We calculate the lattice parameter a of Ir (fcc) with rev-vdW-DF2 in VASP at several values of the pressure until it equals 3.8437 Å within 0.0020 Å. Runs can be made at 0, 2.5, 5 and 10 GPa only.

Start at 0 GPa, which gives 3.8606 Å. The value is too high. Since pressure usually shortens the lattice parameters, the next setting is 2.5 GPa, which gives 3.8519 Å. The last two runs, joined by a straight line, point to about 4.9 GPa. At 5 GPa, the closest available, the result is 3.8435 Å. This is within the tolerance of the target, so the search ends.